At which biaxial strain in the (001) plane does the c-axis product of resistivity and mean free path of AlNi (CsCl type) come to 7.380 ×10⁻¹⁶ Ω m², within 0.010 ×10⁻¹⁶ Ω m²? This was answered with PBEsol calculations in the unnamed code. Runs were possible only at -1.5, -0.75, +0.75 and +1.5 %.

The search started at −0.75 %, which gave 7.245 ×10⁻¹⁶ Ω m². Since the result was too low and the direction was not yet known, a run at +1.5 % was added. It returned 7.410 ×10⁻¹⁶ Ω m². A straight line through the two latest runs gave about +1.09 % for the target, so the next run was at +0.75 %, the closest available. It gave 7.375 ×10⁻¹⁶ Ω m². This was within the tolerance, and the search for 7.380 ×10⁻¹⁶ Ω m² ended after three runs.